# Screening crystals that contain hydrogen for a chosen static permittivity

Our task is to find, among 11 crystals that contain hydrogen, a crystal with a static permittivity of 9.8, within 0.6. Each candidate is calculated in turn with LDA, using Quantum ESPRESSO 7.5.

From earlier calculations we already know the band gap of each candidate, as listed in the following table.

| candidate | band gap (eV) |
|---|---|
| KHF2 (I4/mcm) | 7.23 |
| CsSrH3 (cubic perovskite) | 2.30 |
| LiHO (P4/nmm) | 4.23 |
| BaHI (P4/nmm) | 2.25 |
| CsHF2 (I4/mcm) | 6.43 |
| SrHF (half-Heusler) | 4.24 |
| MgHF (half-Heusler) | 4.09 |
| KNaH2 (P4/mmm) | 2.13 |
| CaHF (half-Heusler) | 4.41 |
| H4NF (P6_3mc) | 6.02 |
| BaHF (half-Heusler) | 3.40 |

Among crystals that contain hydrogen, a larger band gap has mostly gone together with a lower static permittivity in earlier results. We use this trend to decide which candidate to try next.

1. Beginning with SrHF, we find a static permittivity of 7.7.
2. As the last result is too low, we pick MgHF, whose band gap of 4.09 eV is smaller, and find 10.5.
3. Since the result is too high, LiHO comes next. Its band gap of 4.23 eV is larger. The calculation gives 9.6.

This crystal thus meets the target of 9.8 within the tolerance, and the search is complete after three runs.